So we have 9 crystals that contain fluorine to pick from. Target minimum direct gap: 11.32 eV, tolerance 0.20 eV. Calculations are G0W0@PBE in ABINIT, one crystal at a time. We didn't relax the structures in this step. They'd been relaxed with LDA before. First, the mean atomic mass. We already have it for all of them:

| candidate | mean atomic mass (u) |
|---|---|
| CaF2 (fluorite) | 26.0 |
| CdF2 (fluorite) | 50.1 |
| PbF2 (fluorite) | 81.7 |
| SnF2 (fluorite) | 52.2 |
| MgZnF4 (Cmmm) | 27.6 |
| PbClF (P4/nmm) | 87.2 |
| SrClF (P4/nmm) | 47.4 |
| RbF (rock salt) | 52.2 |
| SrF2 (fluorite) | 41.9 |

Earlier results for crystals that contain fluorine show a pattern. Those with a higher mean atomic mass mostly have a smaller minimum direct gap. We use that to pick the next candidate. Let's begin with MgZnF4. We get 9.16 eV. That's below the target. We go for a lower mean atomic mass: CaF2, with 26.0 u. Result: 11.30 eV. That is close enough to 11.32 eV. We are done after two runs.